The question is at which biaxial strain in the (001) plane the in-plane stress of Ba2ZnTeO6 (Fm-3m) reaches -4.3 GPa, within 0.3 GPa. Calculations with PET-OMAD-S in UPET 0.3.1 answer it. Only the settings -2, -1, +1 and +2 % are available for runs.

The search starts at +1 %. The result is 1.6 GPa. The last result was too high. It follows from physics that more stretching needs more tensile stress. The search accordingly proceeds to -1 %. The run gives -1.9 GPa.

The last two results define a straight line. It meets the target near -2.4 %. The next run is at -2 %, the nearest available setting, and gives -4.1 GPa. The target of -4.3 GPa is met within the tolerance. The search stops here.